# Volume per atom of PdSe2 (Pa-3) as a function of share of Se replaced by S

The search described here concerns the share of Se replaced by S at which the volume per atom of PdSe2 (Pa-3) attains 20.152 Å³, allowing a deviation of 0.100 Å³. It relies on calculations with r2SCAN, run in VASP. Calculations can be performed only at the following settings: 0, 37.5, 50, 87.5 and 100 %.

The first run, at 50 %, gives 18.776 Å³. As the value is too low and the direction of change is not yet known, a second run at 0 % is performed, with a result of 20.221 Å³. With this result the target of 20.152 Å³ is met within the tolerance, and the search is complete. The exact target of 20.152 Å³ would, according to interpolation between the runs, be attained at about 2.4 %.